Here 9 crystals that contain arsenic are searched for a density of 11.46 g/cm³, within 0.10 g/cm³, with one candidate at a time calculated by PBE in VASP 6.6.1.

For every candidate the mean atomic mass is already known, as listed below.

| candidate | structure | mean atomic mass (u) |
|---|---|---|
| AsSe2 | I4/mmm | 77.6 |
| Ga4BAs3 | R3m | 64.3 |
| TiAsS3 | R3c | 43.8 |
| AlAs4 | I4/mmm | 65.3 |
| AlGa2As3 | Immm | 65.2 |
| La2SbAs3 | P-6m2 | 104.1 |
| TaAs | P1 | 127.9 |
| Ga2BAs3 | P-62m | 62.5 |
| SiAs4 | Pm-3m | 65.6 |

For crystals that contain arsenic, earlier results indicate that the density is mostly higher where the mean atomic mass is higher. The search uses this as a guide.

Calculated first, La2SbAs3 gives 6.61 g/cm³.

With the result below the target, TaAs is chosen for its higher mean atomic mass of 127.9 u. It gives 11.40 g/cm³.

The crystal thus meets the target within the tolerance, and the search ended.